Minimum direct gap as a selection criterion for crystals that contain niobium

Problem: from 10 crystals that contain niobium, find a crystal with a minimum direct gap of 2.2 eV (tolerance 0.1 eV). The minimum direct gap is computed with rSCAN in VASP for one candidate at a time. The crystal structures were relaxed beforehand with PBE. The mean atomic mass of each candidate is already known and listed below.

```
candidate	mean atomic mass (u)
NbBO4 (I4_1/amd)	27.95
K2NaNb3S9 (P3m1)	44.56
K2NaNb3O9 (P3m1)	34.93
KNaTaNbO6 (Pmmm)	43.19
Na3NbO8 (I-42m)	24.16
YNbO4 (P-4m2)	40.97
LuNbO4 (P-4m2)	55.31
Li2TaNbO6 (R3)	38.37
NbAlO4 (P-4m2)	30.65
TaNbO5 (I4mm)	50.55
```

For crystals that contain niobium, earlier results suggest that a higher mean atomic mass usually comes with a smaller minimum direct gap, so the choice follows that trend. The first candidate is NbAlO4. Its minimum direct gap comes out as 2.5 eV. Since the value exceeds the target, we turn to a crystal with a higher mean atomic mass, K2NaNb3O9 (34.93 u). Its result is 3.0 eV. The result for K2NaNb3O9 does not follow the rule of thumb, since it is further from the target. The mean atomic mass is only part of the picture, and the search goes on. A candidate with a higher mean atomic mass should bring the value down. The next one is KNaTaNbO6, whose mean atomic mass is 43.19 u, and it gives 2.2 eV. Since this value is within the tolerance of the target, the crystal is the one sought, found after three runs.